## The minimum direct gap of crystals of 5 elements compared with a target value

Sought: a crystal among 10 crystals of 5 elements whose minimum direct gap is 2.102 eV, within 0.060 eV. The minimum direct gap is obtained with HSE06 in VASP, for one candidate at a time. The geometries were taken from an earlier relaxation with PBE+D3(BJ).

The following table gives the known mean atomic mass of each candidate.

| candidate | structure | mean atomic mass (u) |
|---|---|---|
| Al2Cu2Bi2S3Cl8 | P6_3/m | 57.58 |
| ScBiSb2Te3Se3 | Pm | 111.72 |
| AlGaIn4Se3S3 | Cm | 74.09 |
| ZrHfSn3Se5S5 | P3m1 | 78.73 |
| Sc2BiSbTe2Se4 | Cm | 99.17 |
| W3MoTe3Se4S | Pm | 114.85 |
| CuH4C5SN3 | P2_1 | 14.41 |
| Ta2BiPS4O4 | Cm | 66.17 |
| HfGeSn3Se5S5 | P3m1 | 77.49 |
| ScBi2SbTe4Se2 | Pm | 125.30 |

For crystals of 5 elements, earlier results indicate that the minimum direct gap mostly falls as the mean atomic mass rises. Candidates were therefore chosen on this basis.

1. For the first candidate, ScBi2SbTe4Se2, a value of 1.135 eV is found.
2. A crystal with a lower mean atomic mass is required, as the last value is too low. HfGeSn3Se5S5, whose mean atomic mass is 77.49 u, yields 1.034 eV.
3. The result for HfGeSn3Se5S5 does not follow the rule of thumb and lies further from the target. Other factors besides the mean atomic mass evidently play a part. The search continues. Since the value is too low, a candidate with a lower mean atomic mass is chosen. CuH4C5SN3 (14.41 u) gives 2.545 eV.
4. With the result too high, Al2Cu2Bi2S3Cl8 is taken next, as its mean atomic mass of 57.58 u is higher. It gives 2.215 eV.
5. The straight line through the two latest results indicates a mean atomic mass of about 72.36 u. Among those left, AlGaIn4Se3S3, at 74.09 u, is nearest. It yields 2.128 eV.

The target 2.102 eV is thereby met, so this crystal was taken as the one looked for.